## Strain along [0001] under uniaxial stress as a handle on the volume per atom of MgZnO2 (R-3m)

Here's the question: at which strain along [0001] under uniaxial stress does the volume per atom of MgZnO2 (R-3m) reach 9.10 Å³, to within 0.01 Å³? We answer it with LDA calculations in SIESTA. The runs available to us cover -3, -2, -1 and 0 %, and nothing in between.

Starting with 0 %, the result is 9.24 Å³. So far the result is too high. We know that stretching a crystal usually gives it more volume. That points us to -2 %, which comes out at 9.15 Å³. Put a straight line through the last two results and it crosses the target around -3.1 %. The closest setting on offer is -3 %, which gives 9.10 Å³. Close enough to 9.10 Å³, and the search ends after three runs.